The work function across films with (100) faces and the choice of a candidate

Which of 11 films with (100) faces has a work function of 4.42 eV, to within 0.05 eV? To answer this, the work function is calculated candidate by candidate with LDA, using GPAW 26.7.0.

Earlier calculations provide the mean nearest-neighbour distance for every candidate, and these values are collected in the table below.

| candidate | crystal structure | film | mean nearest-neighbour distance (Å) |
|---|---|---|---|
| PtIrGe2(100) | Pmn2_1 | 3.6 Å | 2.44 |
| NbAs2(100) | C2/m | 4.0 Å | 2.52 |
| Si2GeC(100) | Pmn2_1 | 5.0 Å | 1.99 |
| K2NiAs2(100) | Cmcm | 12.8 Å | 2.65 |
| Al5Co2(100) | C2/m | 11.1 Å | 2.41 |
| NiAs2(100) | Pnnm | 4.7 Å | 2.22 |
| Ga3Ru(100) | P4_2/mnm | 12.8 Å | 2.42 |
| HfTiSi3Ge(100) | C2 | 6.4 Å | 2.54 |
| NaZn2Ga2(100) | I4/mmm | 5.9 Å | 2.55 |
| TaW3Si3Ge2(100) | – | 12 Å, Ta at the surface | 2.53 |
| Al4CuRh(100) | I422 | 11.9 Å | 2.47 |

Earlier results for films with (100) faces show that those with a larger mean nearest-neighbour distance mostly have a smaller work function, and this guides the choice of the next candidate.

The calculation for NiAs2(100), the first candidate, yields 5.08 eV. This is too high, so the next candidate should have a larger mean nearest-neighbour distance. We choose Al5Co2(100), whose mean nearest-neighbour distance is 2.41 Å, and obtain 4.39 eV. Since the value falls inside the tolerance, the search ends here with this crystal as the one sought.